# Candidates among crystals of space group P-3m1 that contain oxygen for a set band gap

The target is a band gap of 4.4 eV with a tolerance of 0.1 eV, among 9 crystals of space group P-3m1 that contain oxygen. Calculations use HSE06 in the unnamed plane-wave code, one candidate at a time. Before these calculations, the structures were relaxed with PBE. The candidates and their known mean atomic masses:

```
candidate,mean atomic mass (u)
BaSr2Ti3O9,40
V2In4O7,52
ScAlCu2O4,33
BaSr2Sn3O9,54
HfCu2GeO4,55
Mn2CoO3,36
ScInCu2O4,44
LaScAl2O6,33
ScAl2InO6,31
```

Earlier results for crystals of space group P-3m1 that contain oxygen show that those with a higher mean atomic mass mostly have a smaller band gap. This guides the choice. For ScInCu2O4, the first candidate, the calculated band gap is 1.9 eV. Since the value falls short of the target, we pick ScAl2InO6, with a lower mean atomic mass of 31 u. Its result is 4.4 eV. This crystal is the one that was looked for, so the search ends after two runs.